Which of 14 crystals with the wurtzite structure has a minimum direct gap of 2.894 eV, within 0.200 eV? The minimum direct gap is calculated with HSE06@PBE in GPAW 26.7.0 for one candidate at a time. Structural relaxation preceded these calculations and was done with PBE.

For every candidate the mean atomic mass is already known, as listed below.

| candidate | mean atomic mass (u) |
|---|---|
| BeO | 12.5 |
| LiI | 66.9 |
| SnC | 65.4 |
| BP | 20.9 |
| LiCl | 21.2 |
| MgTe | 76.0 |
| SiSn | 73.4 |
| SiC | 20.0 |
| BeSe | 44.0 |
| ZnS | 48.7 |
| GaP | 50.3 |
| GaN | 41.9 |
| AlP | 29.0 |
| MgO | 20.2 |

Earlier results for crystals with the wurtzite structure show that those with a higher mean atomic mass mostly have a smaller minimum direct gap, which guides the choice among these candidates. For SnC, the first candidate, the result is 1.508 eV. Since the result is too low, the next candidate has a lower mean atomic mass. This is GaP, at 50.3 u, and it gives 2.034 eV. A straight line through the last two results puts the target at a mean atomic mass of about 25.6 u. Of those left, AlP comes nearest (29.0 u), and it gives 3.150 eV. With the result above the target, GaN is chosen for its higher mean atomic mass of 41.9 u. It gives 2.932 eV. Since this is within the tolerance of the target value, this crystal is the one that was looked for, found after four runs.